The task is to find, among 12 crystals that contain nitrogen, one with a minimum direct gap of 0.652 eV ± 0.100 eV. The candidates are calculated one after another with PBEsol in Quantum ESPRESSO.

The mean atomic mass of each candidate is already known and listed below.

\begin{tabular}{lrr}
\hline
candidate & structure & mean atomic mass (u) \\
\hline
YGaN2 & I4\_1/amd & 46.66 \\
In2BrN & R3m & 80.89 \\
YAlN2 & Pm & 35.98 \\
MgTiN2 & R-3m & 25.05 \\
AlIn4N5 & R-3m & 55.63 \\
Al3Ga3As2N4 & Cm & 41.33 \\
Li16Ta2N8O & R-3 & 22.26 \\
InAlN2 & C2 & 42.45 \\
GaAlN2 & Pna2\_1 & 31.18 \\
YAl2InN4 & Pmm2 & 39.21 \\
Sc3BN4 & Pm & 25.21 \\
MgTiIn2N4 & P-6m2 & 44.73 \\
\hline
\end{tabular}

For crystals that contain nitrogen, earlier results suggest that a higher mean atomic mass usually comes with a smaller minimum direct gap, so the choice follows that trend.

First, YGaN2 is calculated, with a minimum direct gap of 1.557 eV. Since the value exceeds the target, we turn to a crystal with a higher mean atomic mass, AlIn4N5 (55.63 u). Its result is 0.602 eV. This matches the target of 0.652 eV within the tolerance. The crystal sought has been found.